The aim is the pressure that brings the mean nearest-neighbour distance of WMoS4 (P-6m2) to 2.3909 Å within 0.0009 Å. The calculations use PBE+D3(BJ) in VASP 6.6.1. Calculations are available only at 0, 2, 4 and 6 GPa.

The calculation at 0 GPa, the starting point, gives 2.4030 Å. It is known that pressure usually brings the atoms closer together. As the result was too high, the search moved to 2 GPa and obtained 2.3966 Å. The linear estimate from the last two runs places the target near 3.8 GPa. We run at 4 GPa, the closest available setting, and obtain 2.3906 Å. The value of 2.3906 Å at 4 GPa meets the target. In total, three runs were needed.